Among 10 crystals that contain sulfur, we looked for an effective electron mass of 0.8 mₑ, within 0.1 mₑ. The effective electron mass was computed with rVV10 in VASP for one candidate at a time.

We list below the band gap of each candidate. The values come from earlier calculations.

```
candidate    structure  band gap (eV)
ZrPtS4            P2/m           0.62
Au2C2SN2O           Pm           1.56
GeSnS2          Pmn2_1           0.88
Si4Sn4Te9S3         P1           0.85
Pd2SiGeS6           Cm           1.02
SnS               Pnma           0.96
Th2SeS5             Pm           1.40
Bi4Se3S3            Pm           1.05
AlGaS2Br2         Pmm2           1.31
Sn4TeSeS2           Pm           0.52
```

Among crystals that contain sulfur, a larger band gap mostly goes with a larger effective electron mass, according to earlier results. This trend guided the search. The first candidate is Si4Sn4Te9S3. Its effective electron mass is 0.4 mₑ. The value is too low. The next candidate, Au2C2SN2O, has a larger band gap of 1.56 eV and gives 0.8 mₑ. The result lies within the tolerance. This crystal is the one sought for a target of 0.8 mₑ, found after two runs.